A target maximum zone-centre phonon frequency without LO shift among crystals of three elements

Calculations with PBEsol in Quantum ESPRESSO 7.5 are made one candidate at a time, to find which of 11 crystals of three elements has a maximum zone-centre phonon frequency without LO shift of 744.05 cm⁻¹, within 20.00 cm⁻¹. Each candidate's bulk modulus has been calculated before, and the values are listed below.

| candidate | structure | bulk modulus (GPa) |
|---|---|---|
| ZrSiO4 | I4_1/amd | 220.7 |
| Sc4AlN5 | I4/mmm | 212.0 |
| Ga6Sb5P | Pmm2 | 54.8 |
| CsKTe | half-Heusler | 12.8 |
| MgCd2F6 | P-3m1 | 107.4 |
| GaIn2N3 | I4/mmm | 186.2 |
| Hf3TiN4 | P4/mmm | 285.3 |
| HfTiS4 | I-4 | 11.1 |
| InAuS2 | R-3m | 66.6 |
| CsCdF3 | cubic perovskite | 62.5 |
| Sc3GaPb | Pm-3m | 59.0 |

For crystals of three elements, earlier calculations suggest that the maximum zone-centre phonon frequency without LO shift is mostly higher when the bulk modulus is higher. The choice of candidates follows that trend. The first candidate is CsCdF3, and its maximum zone-centre phonon frequency without LO shift comes out as 374.69 cm⁻¹. To bring the value up, a crystal with a higher bulk modulus is chosen: ZrSiO4, at 220.7 GPa. It gives 998.24 cm⁻¹. Going by a straight line through the last two results, the target should sit at a bulk modulus of about 156.2 GPa. Next comes GaIn2N3 (186.2 GPa), giving 624.91 cm⁻¹. Joining the last two results with a straight line points to a bulk modulus of roughly 197.2 GPa. That makes Sc4AlN5, with 212.0 GPa, the next choice. It returns 743.46 cm⁻¹. That matches the target of 744.05 cm⁻¹, so this crystal is the one sought.